How the volume per atom of NiCu7 (C2/m) responds to biaxial strain in the (001) plane

The aim is to find the biaxial strain in the (001) plane at which the volume per atom of NiCu7 (C2/m) reaches 11.36 Å³, within 0.03 Å³. Calculations with PBEsol in VASP answer this. Only the settings -1.2, 0, +1.2 and +2.4 % were available for the runs.

The starting point is 0 %. It gives 11.19 Å³. The value obtained so far is too low. Since stretching a crystal usually gives it more volume, the search moves to +1.2 %. This run gives 11.36 Å³. The tolerance is met, and the search stops after two runs.